## Density of CaCdF4 (P4/mmm) as a function of biaxial strain in the (100) plane

For CaCdF4 (P4/mmm), the biaxial strain in the (100) plane is sought that gives a density of 4.580 g/cm³, with a tolerance of 0.007 g/cm³. All runs use PBE in VASP 6.6.1. The protocol allows calculations at -1.6, -0.8, 0, +0.8 and +1.6 % and at no intermediate or further settings.

The first run is made at 0 % and gives 4.546 g/cm³. The current result is too low. It is known that stretching a crystal usually lowers its density, so the search moves to -0.8 %, where the value is 4.582 g/cm³. With this result inside the tolerance, the search is concluded. Interpolated between neighbouring runs, exactly 4.580 g/cm³ falls at about -0.756 %.